## Films that contain indium screened by band gap

Which of 10 films that contain indium has a band gap of 1.18 eV, within 0.05 eV? We calculate the band gap with PBEsol in VASP, one candidate at a time.

For each candidate, the mean nearest-neighbour distance is available from earlier calculations:

```
candidate            crystal structure                    film  mean nearest-neighbour distance (Å)
Al3Ga5In2N10(11-20)                  –  8 Å, In at the surface                                1.900
ScInN2(010)                     Pmc2_1                  12.2 Å                                2.074
CuInS2(110)                      I-42d                   9.7 Å                                2.292
SrIn2P2(11-20)                P6_3/mmc                   6.1 Å                                2.600
In2TeSe(11-20)                    R-3m                   8.5 Å                                2.849
LaInCd2(111)                         –  8 Å, Cd at the surface                                3.161
In2Ge(110)                antifluorite                   9.5 Å                                2.906
Ga3In2As5(11-20)                   R3m                   6.2 Å                                2.499
In3Ni5Bi2(10-10)                     –  8 Å, Bi at the surface                                2.586
InP(110)                   zinc blende                  10.4 Å                                2.528
```

The choice is guided by earlier results for films that contain indium, in which a larger mean nearest-neighbour distance mostly goes with a smaller band gap.

The first candidate is Ga3In2As5(11-20), and its band gap comes out as 0.28 eV. The result lies below the target, so we pick Al3Ga5In2N10(11-20), whose mean nearest-neighbour distance of 1.900 Å is smaller. Its result is 1.41 eV. A linear estimate from the last two results places the target near a mean nearest-neighbour distance of 2.022 Å. The nearest remaining candidate is ScInN2(010) (2.074 Å), which yields 1.19 eV. This matches the target of 1.18 eV within the tolerance, so this crystal is the one we were looking for, found after three runs.